We sought, among 9 crystals of the Cu3Au type, a crystal with an elastic constant C44 of 137.5 GPa, within 7.0 GPa. The elastic constant C44 was calculated for one candidate at a time with MACE-MPA-0 in MACE.

The following table lists, for each candidate, the mean nearest-neighbour distance established in earlier calculations.

| candidate | mean nearest-neighbour distance (Å) |
|---|---|
| PtRu3 | 2.719 |
| NbCo3 | 2.581 |
| PtMo3 | 2.809 |
| Al3Rh | 2.729 |
| VAg3 | 2.924 |
| SrCa3 | 4.005 |
| Fe3Si | 2.515 |
| Pd3Pt | 2.794 |
| Ru3W | 2.742 |

Among crystals of the Cu3Au type, a larger mean nearest-neighbour distance has in earlier results mostly gone with a lower elastic constant C44. The selection of candidates was guided accordingly.

The calculation for VAg3, the first candidate, gives 38.1 GPa. Since the result is too low, a candidate with a smaller mean nearest-neighbour distance was selected, namely NbCo3 (2.581 Å), which gives 136.3 GPa. This crystal meets the requirement, and no further candidates were examined.